What biaxial strain in the (0001) plane puts the mean nearest-neighbour distance of Ti5C2N3 (R-3m) at 2.0844 Å? Within 0.0010 Å is good enough. We try settings one by one with PBEsol in VASP 6.6.1. We can't pick any setting we like. We can run at -3, -2, -1 and 0 %, and only there.

At 0 %, the result is 2.1135 Å. That's our starting point.

So far the value is too high. We know that stretching a crystal usually moves its atoms apart. So the next setting is −1 %. It gives 2.1038 Å.

Draw a straight line through the last two runs. It hits the target at about −3.0 %. The nearest setting we can use is −3 %. There we get 2.0851 Å.

That is within the tolerance. We stop here.